Picking out one of the crystals that contain aluminium by its minimum direct gap

Among 11 crystals that contain aluminium, I'm looking for one whose minimum direct gap comes to 1.7 eV, within 0.1 eV. Method: G0W0@PBE in VASP, one candidate per run. Before these calculations, the structures had been relaxed with PBEsol.

Known mean atomic mass for all candidates:

```
candidate,structure,mean atomic mass (u)
Al3GaSb3As,Cm,73.9
Al5InAs6,Cm,58.3
Al3InAs4,Cm,61.9
Al2In2AsP3,Pm,56.4
Ba2AlSbO6,Fm-3m,51.9
Al4Sb3As,P3m1,68.5
Al2GaSbP2,Cm,51.2
AlN,P6_3/mmc,20.5
AlGaIn2S6,P1,51.9
Al2InSbP2,I-4m2,58.7
Al5InAs4P2,Pmm2,50.9
```

Guide for the choice: in earlier results for crystals that contain aluminium, those with a higher mean atomic mass mostly have a smaller minimum direct gap. I started with AlN, which gives a minimum direct gap of 5.0 eV. Too high. Going to a higher mean atomic mass, I picked Al2InSbP2 (58.7 u), which gives 1.6 eV. So this crystal is the one, and no further candidates need checking.